**The share of I replaced by Br at which PbI2 (single layer) attains a specified lattice parameter a**

The lattice parameter a of PbI2 (single layer) is to be brought to 4.45 Å, within 0.01 Å, by adjusting the share of I replaced by Br. All runs use LDA in the unnamed code. Results can be obtained at 0, 12.5, 50 and 100 %. Intermediate or additional settings are not available.

The first run, at 50 %, gives 4.36 Å. This is too low. As a single run does not show which direction to take, a second run is made at 0 %. It gives 4.45 Å. This meets the target within the tolerance. The search concludes after two runs.